The question is which of 14 crystals that contain titanium has a Debye temperature of 891.22 K, within 20.00 K. We calculate the Debye temperature one candidate at a time with SevenNet-l3i5 in SevenNet.

Each candidate's mean atomic mass is known beforehand and is listed here.

```
candidate	structure	mean atomic mass (u)
TiRu	CsCl type	74.47
TiV3CoPd3Si4	Pm	57.60
Zr2HfTiN2	Pm	72.80
HfTiSiC	R3m	66.61
TiTaNbN3	I4mm	60.62
TiCoNiSi6	Imm2	37.11
MgTiGeO5	Amm2	28.10
Ti2FeNiO6	R3	30.63
TiSiO4	Pmn2_1	23.32
LaTiGe2	Cmcm	83.01
TiN	rock salt	30.94
TiN	WC type	30.94
Zr4TiO10	R-3m	38.18
Ti2VCN2	I4mm	31.12
```

Among crystals that contain titanium, those with a higher mean atomic mass mostly have a lower Debye temperature, judging by earlier results. That shapes which candidate we try. First up is Ti2FeNiO6, with a Debye temperature of 445.52 K. Below target, so on to TiSiO4, where the mean atomic mass is lower (23.32 u). It gives 879.24 K. This one is within tolerance: TiSiO4 comes out at 879.24 K against a target of 891.22 K, found in two runs.